The strain along [001] under uniaxial stress giving SrSe (rock salt) a band gap of 1.946 eV (within 0.010 eV) is sought. Each run uses PBEsol in VASP. Runs are available only at -2.4, -1.2, 0, +1.2 and +2.4 %.

At 0 %: 2.024 eV. To see which way to go from a value that is too high, run at +1.2 %. It gives 2.034 eV.

The last step went the wrong way, so the next run is at −1.2 %. It gives 1.976 eV. A line through the last two results gives about −2.4 %. Nearest setting is −2.4 %, result 1.924 eV. Between −2.4 % and −1.2 %, which are neighbours among the available settings, the result passes 1.946 eV, but neither run is within tolerance. Best available: −2.4 %, 1.924 eV. Estimated crossing by linear interpolation: about −1.9 %.